Calculations with PBEsol in VASP were used to determine the pressure for which Ga3InO6 (Cm) reaches a density of 6.601 g/cm³, within 0.040 g/cm³. The available runs are restricted to 0, 3, 6, 9 and 12 GPa, and intermediate settings were not computed.

A first calculation at 12 GPa yields 6.825 g/cm³.
The value so far is too high, and since pressure raises the density, the next run moved to 6 GPa, which gave 6.609 g/cm³.
This lies within the tolerance around the target of 6.601 g/cm³, so the search ends after two runs.